The aim is to find the share of Se replaced by S at which CdSe (zinc blende) has a transverse speed of sound of 1.75 km/s, to within 0.01 km/s. Each trial setting is calculated with PET-MAD-S 1.6 using UPET 0.3.1. Runs are available at 0, 25, 50, 75 and 100 % and at no other settings.

The search opens with a run at 75 %, which gives 1.72 km/s.

The value lies below the target. One point does not show the direction of change, so we try 25 % next and get 1.69 km/s.

Because the last step moved the result away from the target, we go the other way, to 100 %. The result is 1.75 km/s.

The result is close enough to the target of 1.75 km/s, and no further runs are needed.